NiAg2Hg (C2/m): finding the biaxial strain in the (100) plane that gives a chosen density

This search looks for the biaxial strain in the (100) plane that brings the density of NiAg2Hg (C2/m) to 11.546 g/cm³, with a tolerance of 0.010 g/cm³, using MACE-MPA-0 calculations run in MACE 0.3.16. Only the settings -1.6, -0.8, 0, +0.8 and +1.6 % were available for the runs.

At 0 %, the starting point, the result is 11.524 g/cm³. With the value too low, the choice of the next setting follows from the fact that stretching a crystal usually lowers its density. Accordingly, -1.6 % is tried next, and it yields 11.606 g/cm³. Based on a linear estimate through the last two runs, the target should lie at about -0.43 %. At -0.8 %, the nearest available setting, the result is 11.549 g/cm³. The result is close enough to the target of 11.546 g/cm³, and the search stops after three runs.